The aim is a volume per atom of 13.016 Å³ (tolerance 0.020 Å³) for CoNi4Si10 (Immm), to be reached by adjusting the biaxial strain in the (100) plane. All runs are carried out with UPET at the PET-OMat-S level. Runs are limited to the following settings: -3, -2, -1 and 0 %.

The first run, at −3 %, gives 12.732 Å³. Because stretching a crystal usually gives it more volume, a value that is too low indicates on which side the search should continue. Accordingly, −1 % is tried next, and 13.007 Å³ is obtained. The result agrees with the target, 13.016 Å³, to within the tolerance. The search is therefore stopped.